The target was a maximum zone-centre phonon frequency without LO shift of 670.0 cm⁻¹, within 20.0 cm⁻¹, among 12 crystals that contain zinc. Calculations used PBEsol in the unnamed code, one candidate at a time.

Each candidate's mean nearest-neighbour distance, as obtained in earlier calculations, is given in the following table.

```
candidate,structure,mean nearest-neighbour distance (Å)
Hf2Zn,I4/mmm,2.87
Sc3ZnGaCdO8,R3m,2.03
MgZn2Hg2Te5,I-4m2,2.71
Mg2Zn2CdTe5,I-4m2,2.70
Ba3ZnO,Pm-3m,2.91
ZnAg2SiSe4,I-4,2.39
ZnS,wurtzite,2.32
ZnSiAsP,I2_12_12_1,2.31
ThZnIr,P-62m,2.77
Mg2ZnCdO4,P4mm,2.10
ZnAlSbTe,R3m,2.63
VZn2N3,Cmc2_1,1.86
```

Earlier data on crystals that contain zinc linked a larger mean nearest-neighbour distance with a lower maximum zone-centre phonon frequency without LO shift in most cases. This relation, limited to crystals that contain zinc, directed the search. Candidate 1, Ba3ZnO, gave a maximum zone-centre phonon frequency without LO shift of 153.0 cm⁻¹. The result lay below the target. The next candidate, Mg2ZnCdO4, had a smaller mean nearest-neighbour distance (2.10 Å) and gave 561.2 cm⁻¹. A linear estimate from the last two results placed the target near a mean nearest-neighbour distance of 1.88 Å. The closest candidate left was VZn2N3, at 1.86 Å, which gave 820.5 cm⁻¹. The last two results, joined by a straight line, pointed to a mean nearest-neighbour distance of about 2.00 Å. Among the remaining crystals, Sc3ZnGaCdO8 was closest at 2.03 Å, giving 659.5 cm⁻¹. This crystal met the target, so the search stopped here.